This search asks which of 10 crystals of two elements reaches an effective electron mass of 0.21 mₑ, within 0.01 mₑ. We use LDA in GPAW 26.7.0 and calculate one candidate at a time. Before these calculations, the structures had been relaxed with another method, PBE.

The table below lists the band gap for each candidate, taken from earlier calculations.

| candidate | structure | band gap (eV) |
|---|---|---|
| AlN | wurtzite | 4.046 |
| GeO2 | P6_322 | 3.040 |
| Ga2O3 | C2/m | 1.860 |
| CdTe | wurtzite | 0.360 |
| SnS2 | Fd-3m | 1.003 |
| MgS | P6_3mc | 3.105 |
| SrF2 | Pnma | 6.615 |
| AlP | R-3m | 0.639 |
| GaP | wurtzite | 1.196 |
| MgTe | P6_3mc | 2.125 |

To choose among the candidates, we relied on a trend seen in earlier results for crystals of two elements: a larger band gap mostly goes with a larger effective electron mass.

We start with MgS. Its effective electron mass is 0.25 mₑ. We need to bring the value down, so the next crystal should have a smaller band gap. We pick GeO2 (3.040 eV) and get 0.55 mₑ. The result for GeO2 moved away from the target, against the rule of thumb. So the band gap is not all that counts, and we continue the search. Since we are above the target, we look for a smaller band gap. For CdTe it is 0.360 eV, and the result is 0.04 mₑ. Drawing a straight line through the last two results, we expect the target near a band gap of 1.253 eV. The closest remaining candidate is GaP (1.196 eV), which yields 0.17 mₑ. If the result changes linearly with the band gap through the last two points, the target lies at about 1.453 eV. We therefore take Ga2O3, whose band gap of 1.860 eV is the closest left, and get 0.21 mₑ. This is the crystal we were looking for, so the search ends here after five runs.